The question is at which pressure the lattice parameter a of SrZrAl2O6 (P4/mmm) equals 3.647 Å, to within 0.002 Å. It is answered by PET-MAD-S 1.6+D3(BJ) calculations carried out in UPET. Runs are available only at the following settings: 0, 2, 4 and 6 GPa.

Starting at 2 GPa, the result is 3.668 Å.

As pressure usually shortens the lattice parameters, a value that is too high indicates on which side to continue. The next run uses 6 GPa and yields 3.647 Å. The result agrees with the target of 3.647 Å within the tolerance. The search is complete after two runs.